Finding the share of In replaced by Ga that gives InP (zinc blende) a target lattice parameter a

For InP (zinc blende), the lattice parameter a should come to 5.47 Å, within 0.02 Å. Calculations with SCAN in VASP 6.6.1 determine the share of In replaced by Ga needed. Calculations are available only at the following settings: 0, 25, 50, 75 and 100 %.

Starting at 50 %, the run gives 5.66 Å. Since the result is too high and one run cannot tell the direction, a second run follows at 25 %. It gives 5.79 Å.

Drawing a straight line through the last two results puts the target near 87 %. At the nearest setting, 75 %, the result is 5.55 Å. A straight line through the last two runs reaches the target at about 92 %. The nearest available setting is 100 %, which gives 5.46 Å. The result is close enough to the target of 5.47 Å, and the search stops here.